Tuning the mean nearest-neighbour distance of Nb4Se7S (P3m1) by biaxial strain in the (0001) plane

Target: a mean nearest-neighbour distance of 2.555 Å for Nb4Se7S (P3m1), within 0.001 Å. The setting varied is biaxial strain in the (0001) plane, and the mean nearest-neighbour distance is calculated with PBE+D3(BJ) using GPAW. Runs are available only at -3, -2, -1 and 0 %.

A first calculation at 0 % returns 2.568 Å.

Current result: too high. It is known that stretching a crystal usually moves its atoms apart. That points to −2 %, which gives 2.556 Å.

This lies within tolerance of the target of 2.555 Å, and the search ends after two runs.